Candidates: 9 crystals that contain tantalum. Wanted: a maximum zone-centre phonon frequency without LO shift of 260 cm⁻¹, allowing 20 cm⁻¹. Each is calculated in turn with MACE-MPA-0 in MACE 0.3.16. Each candidate's mean atomic mass, known beforehand, is listed below.

| candidate | mean atomic mass (u) |
|---|---|
| TaVO4 (P2_1/c) | 49.3 |
| Ta3Nb3Si2 (R32) | 109.7 |
| Ta3VO10 (Pm) | 53.8 |
| TiTaNbCo9 (P4mm) | 71.0 |
| ScTaSn2O6 (Fm-3m) | 55.9 |
| HfTa3Cr2N6 (Pmm2) | 75.8 |
| Ta3Nb3C2S4 (P-3m1) | 81.2 |
| TaNbSiC (R3m) | 78.5 |
| TaRhWMo (F-43m) | 140.9 |

Guide for the search: among crystals that contain tantalum, the mean atomic mass and the maximum zone-centre phonon frequency without LO shift have mostly moved in opposite directions in earlier results, a higher mean atomic mass going with a lower maximum zone-centre phonon frequency without LO shift. The first crystal calculated is Ta3Nb3C2S4, giving 571 cm⁻¹. Result above target. Next candidate Ta3Nb3Si2, whose mean atomic mass of 109.7 u is higher. It gives 268 cm⁻¹. Match found: this is the crystal that was looked for. Search closed.